**How the ionisation energy of BiSbTe2S (single layer) responds to biaxial strain in its plane**

The target is an ionisation energy of 5.165 eV for BiSbTe2S (single layer), with a tolerance of 0.009 eV. The setting varied is the biaxial strain in its plane. Each run uses PBE in VASP. Calculations could be carried out at -1, -0.5, 0 and +1 % and at no other settings.

At 0 %, the calculation yields 5.220 eV. The value is too high. A single run cannot show the trend, so we also run at +1 %. That gives 5.306 eV. The last two runs suggest, on a straight line, a setting of about -0.64 %. The closest available choice is -0.5 %, which gives 5.171 eV. With 5.171 eV at -0.5 %, the target is met. Three runs were needed in all.